The biaxial strain in the (001) plane is varied until the mean nearest-neighbour distance of Sr2ZrRuO6 (I4/m) comes to 2.164 Å, within 0.001 Å. The runs use MACE-MPA-0 in MACE. The search is limited to the settings 0, +1.2, +2.4 and +3.6 %, since runs are possible there and nowhere else.

The search starts at 0 %. The result is 2.147 Å. The current result is too low, and stretching a crystal usually moves its atoms apart. The search therefore continues with +1.2 %, which gives 2.152 Å.

A straight line through the last two runs reaches the target at about +4.1 %. The nearest available setting is +3.6 %, which gives 2.164 Å. This is within the tolerance, and the search ends after three runs.

The following table gives each run in sequence, from first to last.

```
strain (%)  mean nearest-neighbour distance (Å)
0                                         2.147
1.2                                       2.152
3.6                                       2.164
```